We search among 11 films that contain lead for one with an electron affinity of 3.49 eV within 0.05 eV, computing one candidate at a time with HSE06@PBE in GPAW. The structures come from a prior relaxation with PBEsol.

The table below lists the band gap of each candidate from earlier calculations.

| candidate | crystal structure | film | band gap (eV) |
|---|---|---|---|
| Pb5TeSe4(100) | C2/m | 6.3 Å | 1.0 |
| Mg2PbSe3(001) | – | 9 Å, Mg at the surface | 0.9 |
| SnPbTeSe(11-20) | R3m | 8.7 Å | 1.2 |
| Pb6SeS5(10-10) | P-3m1 | 3.6 Å | 1.5 |
| PbI2(001) | rutile | 4.7 Å | 3.3 |
| PbBrF(100) | P4/nmm | 8.3 Å | 4.3 |
| Sn2PbTe2Se(11-20) | P3m1 | 6.6 Å | 0.7 |
| Pb6TeSe2S3(100) | C2/m | 19.2 Å | 0.6 |
| ZnPbS2(010) | Cm | 3.7 Å | 3.5 |
| CdPbSeS(11-20) | R3m | 8.1 Å | 1.9 |
| PbCO3(010) | – | 8 Å, O at the surface | 5.1 |

Among films that contain lead, a larger band gap has mostly gone together with a smaller electron affinity in earlier results, and the search makes use of this.

1. The search opens with PbI2(001). Its electron affinity is 3.30 eV.
2. Since the result is too low, we go to a smaller band gap: CdPbSeS(11-20), at 1.9 eV, gives 3.40 eV.
3. Drawing a straight line through the last two results, we expect the target at a band gap of about 0.6 eV. The nearest candidate left is Pb6TeSe2S3(100) (0.6 eV), which yields 3.97 eV.
4. From a linear estimate through the last two points, the target lies at a band gap of about 1.7 eV. Pb6SeS5(10-10), at 1.5 eV, comes closest and returns 3.46 eV.

This crystal is the one the search looks for, and the search ends after four runs.